### Finding the biaxial strain in the (100) plane that gives WMoSi4 (Cmmm) a chosen maximum zone-centre phonon frequency without LO shift

For WMoSi4 (Cmmm) I look for the biaxial strain in the (100) plane at which the maximum zone-centre phonon frequency without LO shift comes to 442.1 cm⁻¹, within 4.0 cm⁻¹, using PET-OMAD-S calculations in UPET. My calculations are limited to the following settings: -3, -1.5, 0, +1.5 and +3 %.

The first run, at −3 %, gives 474.2 cm⁻¹. My first run used a setting at one end of the range, and the value came out too high. That leaves settings on one side only, so I try 0 % next, which gives 419.6 cm⁻¹.

A straight line through the last two runs reaches the target at about −1.2 %. The nearest setting available is −1.5 %, which gives 444.9 cm⁻¹. This is close enough to the target of 442.1 cm⁻¹, and the search ends after three runs.